**Search over biaxial strain in the (110) plane for a target mean nearest-neighbour distance in KLaSn2O6 (P4/mmm)**

Calculations with PBE in VASP 6.6.1 were run to find the biaxial strain in the (110) plane that brought the mean nearest-neighbour distance of KLaSn2O6 (P4/mmm) to 2.228 Å within 0.002 Å. Runs were restricted to -1, 0, +1 and +2 %.

The search started at 0 %, which gave 2.211 Å.

It was known that stretching a crystal usually moves its atoms apart. As the current value was too low, the search moved to +2 %, which gave 2.229 Å. The result met the target of 2.228 Å within the tolerance, so no further runs were made.